The film height of CdPb3O4 (single layer) is to be brought to 6.117 Å, with a tolerance of 0.010 Å, by varying the biaxial strain in its plane. All values are obtained from LDA calculations in GPAW. Only a limited set of settings is available for the calculations, namely 0, +0.8, +1.6 and +2.4 %.

The search is begun at 0 %, where 6.367 Å is found.

The value from the first run, made at a limiting setting, is too high. The search is thus confined to one side, and +0.8 % is tried next, giving 6.282 Å.

A straight line through the last two runs reaches the target at about +2.35 %. The nearest available setting is +2.4 %, which gives 6.119 Å.

The value of 6.119 Å at +2.4 % is close enough to 6.117 Å, so no further runs are required.

The runs are collected in the following table, in the order in which they were made.

| strain (%) | height (Å) |
|---|---|
| 0 | 6.367 |
| 0.8 | 6.282 |
| 2.4 | 6.119 |